At which share of Nb replaced by Ta does LiNbO3 (R3c) have a mean nearest-neighbour distance of 1.917 Å? A deviation of up to 0.001 Å is accepted. The search uses PBEsol calculations run in VASP 6.6.1. Runs are possible only at the following settings: 0, 25, 50, 75 and 100 %.

At 100 %, the first run gives 1.945 Å. Run 1 used the outermost setting. The value was above the target. Settings past this end do not exist. The search therefore continues inward with 75 %. This run gives 1.938 Å. A linear estimate from the last two runs gives about 0 %. The closest setting available is 0 %. The run there gives 1.917 Å. This lies within the tolerance. The search ends after three runs.